The task is to find, among 11 crystals that contain antimony, one with a minimum direct gap within 0.100 eV of 0.748 eV. Each candidate requires a separate r2SCAN+rVV10 calculation in VASP 6.6.1. The atomic positions and cell shapes come from an earlier relaxation with PBE. Known mean atomic mass of the candidates:

| candidate | mean atomic mass (u) |
|---|---|
| Ga3Sb2P5 (R3m) | 61 |
| Al8GaInSb10 (Cm) | 81 |
| Li2TaSbO6 (P4/m) | 41 |
| BaCdSbF (P4/nmm) | 98 |
| TaSbO5 (P2/m) | 55 |
| AlIn3Sb3As (R3m) | 101 |
| InAlSb2 (R3m) | 96 |
| Ga4SbAsP2 (Cm) | 67 |
| Li2TaSbO6 (R-3) | 41 |
| KMgSb (P4/nmm) | 62 |
| LaSbO3 (P2_1/m) | 62 |

Among crystals that contain antimony, a higher mean atomic mass has in earlier results mostly gone with a smaller minimum direct gap. The choice of candidates follows this rule. Run 1: Li2TaSbO6 (R-3), 3.760 eV. Since the value lies above the target, AlIn3Sb3As is chosen for its higher mean atomic mass of 101 u. It yields 0.211 eV. A straight line through the last two results puts the target at a mean atomic mass of about 92 u. Of the crystals left, InAlSb2 comes nearest, with 96 u, and gives 0.631 eV. The result falls short of the target. The next candidate has a lower mean atomic mass: Al8GaInSb10 (81 u), giving 1.112 eV. Search for 0.748 eV: closed without a match. The mean atomic mass sought lies between 81 u and 96 u, as inferred from the results so far and from the search rule. No remaining candidate lies in that interval. Best result: 0.631 eV, for InAlSb2.